# Which biaxial strain in the (0001) plane gives Sc4Al3N7 (R-3m) the wanted band gap

This section looks for the biaxial strain in the (0001) plane at which the band gap of Sc4Al3N7 (R-3m) is 0.385 eV, within 0.010 eV. All runs use PBEsol in Quantum ESPRESSO 7.5. Calculations can be carried out only at the following settings: -4.5, -3, -1.5 and 0 %.

The first run, at 0 %, gives 0.437 eV. With the first run at the end of the available range and its result too high, all remaining candidates lie on one side. -3 % is tried next and gives 0.391 eV. Here the result falls within the tolerance, which concludes the search.